## Finding the biaxial strain in the (001) plane that gives SiO2 (C222_1) a chosen in-plane stress

For SiO2 (C222_1), the question is at which biaxial strain in the (001) plane the in-plane stress reaches -1.358 GPa, within 0.100 GPa. Calculations with PBE in GPAW answer it one run at a time. It helps to keep in mind that the calculations cover just -2, -1, +1 and +2 %, and nothing beyond these settings.

We begin at +1 %, which gives 0.637 GPa. The value so far is too high. Since more stretching needs more tensile stress, the next setting to try is -2 %, on the side this points to. It gives -1.362 GPa. The value now falls within the accepted range around the target, so the search is complete after two runs.